Our goal is a band gap of 3.6 eV, within 0.1 eV, among 9 crystals that contain selenium. We run PBE0@PBE in GPAW 26.7.0 on one candidate at a time. The geometries come from an earlier relaxation with PBEsol. Each candidate comes with a known mean atomic mass, listed below.

```
candidate	mean atomic mass (u)
CdGePbSe4 (I-4)	101.16
AgBiSe2 (R-3m)	118.70
Mg3CdSe4 (P-43m)	62.65
ZrHfSeO3 (Pmm2)	66.11
AlGa2InSe6 (Cm)	75.51
Ca4Te3Se (Pm-3m)	77.76
CdSe3C (R-3c)	72.27
Zn3SeS2 (R3)	56.54
Mg4Cd4Te3SeS4 (Imm2)	71.05
```

Among crystals that contain selenium, a higher mean atomic mass mostly goes with a smaller band gap, according to earlier results. That helps us decide which candidate to try. We start with Ca4Te3Se, which gives 3.1 eV. To bring the result up, we choose ZrHfSeO3, whose mean atomic mass of 66.11 u is lower. Its result is 2.7 eV. The result for ZrHfSeO3 breaks the rule of thumb, a reminder that the mean atomic mass is not the only factor. The search continues. Since the result is too low, the next candidate should have a lower mean atomic mass. We take Zn3SeS2 (56.54 u) and get 3.7 eV. This is the one we were looking for, found after three runs.